Runs with LAK in VASP are used to find the biaxial strain in the (001) plane at which B2PN (P-4m2) reaches a density of 3.04 g/cm³. A deviation of up to 0.01 g/cm³ is accepted. We can run at 0, +0.8, +1.6 and +2.4 %. No other settings are possible.

First run: at +2.4 %, the value is 3.01 g/cm³.

The current value is too low. The next setting follows from physics, because stretching a crystal usually lowers its density. We choose +0.8 %. It yields 3.08 g/cm³.

A straight line through the last two runs reaches the target at about +1.71 %. The nearest available setting is +1.6 %. It gives 3.04 g/cm³.

The tolerance is met, so the search ends. It took three runs in total.